Which of 15 crystals that contain silver has a minimum direct gap of 2.55 eV, within 0.10 eV? To find out, the minimum direct gap is calculated for one candidate at a time with HSE06@PBE in GPAW 26.7.0. It should be kept in mind that the geometries come from a prior relaxation with PBEsol. Below, the candidates are listed together with their mean atomic mass, which is already known.

| candidate | structure | mean atomic mass (u) |
|---|---|---|
| LiTa2AgO6 | R3 | 57.3 |
| Ag2SnCl6 | Fm-3m | 60.8 |
| ZnAg6Cl8 | Fm-3m | 66.4 |
| Ag6MoGeS8 | Pm | 67.0 |
| Ag6AsPS6 | R3 | 67.5 |
| AgNbO3 | P4/mbm | 49.8 |
| LiIn2AgSe4 | I-4 | 82.5 |
| MgAg2SiS4 | I-4 | 49.5 |
| BaAg2S2 | P-3m1 | 83.4 |
| BaAgTeF | P4/nmm | 97.9 |
| InAgS2 | I-42d | 71.7 |
| NaAgO2 | C2/m | 40.7 |
| TlAgGeF6 | F-43m | 55.4 |
| MgAgF3 | cubic perovskite | 37.8 |
| RbAg2I3 | Cmcm | 113.7 |

Since earlier results for crystals that contain silver show that a higher mean atomic mass mostly goes with a smaller minimum direct gap, the mean atomic mass of each candidate serves as a guide in choosing which one to try.

1. We start with Ag2SnCl6, for which the calculation gives 2.96 eV.
2. That result is too high, so a crystal with a higher mean atomic mass comes next: Ag6AsPS6, whose mean atomic mass is 67.5 u. It gives 2.43 eV.
3. Drawing a straight line through the two latest results, we expect the target near a mean atomic mass of 66.0 u. The closest remaining candidate is ZnAg6Cl8 (66.4 u), which yields 2.62 eV.

Because this result meets the target of 2.55 eV within the tolerance, this crystal is the one the search was after.